### Pressure needed for a target lattice parameter b in InI (Cmcm)

Target: lattice parameter b of InI (Cmcm) at 12.09 Å ± 0.02 Å. Variable: pressure. Method LDA, program SIESTA 5.4.2. Runs are available only at 0, 1, 2, 3 and 4 GPa.

Initial setting 0 GPa, result 12.36 Å.

Because pressure usually shortens the lattice parameters, a value that is too high calls for a step toward 2 GPa. Run at 2 GPa: 12.09 Å. That meets the tolerance. No further runs needed.